Searching crystals that contain tellurium for a target band gap

Target: a band gap of 0.79 eV, within 0.04 eV, among 13 crystals that contain tellurium. Candidates are computed one by one using LDA in the unnamed plane-wave code.

Each candidate's volume per atom, from earlier calculations:

| candidate | structure | volume per atom (Å³) |
|---|---|---|
| Mg3Te | I4/mmm | 22.73 |
| SrTeO | I4mm | 32.51 |
| PtTe | NiAs type | 21.00 |
| PbTe | CsCl type | 29.13 |
| SrTe | rock salt | 34.76 |
| As2Te | I4_1/amd | 22.85 |
| HgTe | P3_221 | 28.59 |
| Tl2Te | antifluorite | 36.41 |
| BiTe | rock salt | 32.01 |
| Pb2TeSe | R-3m | 29.91 |
| Bi2Te3 | R-3m | 32.69 |
| HgTe | zinc blende | 33.31 |
| BaTe | CsCl type | 34.88 |

Earlier results show that, for crystals that contain tellurium, the band gap is mostly larger when the volume per atom is larger. This guides which candidate comes next. The first candidate is Mg3Te, with a band gap of 0.00 eV. Below the target, hence BiTe next, whose volume per atom of 32.01 Å³ is larger. Result: 0.00 eV. Too low. Next is Tl2Te, with the larger volume per atom of 36.41 Å³, giving 0.79 eV. The result is within tolerance, so this is the crystal sought, and the search ends after three runs.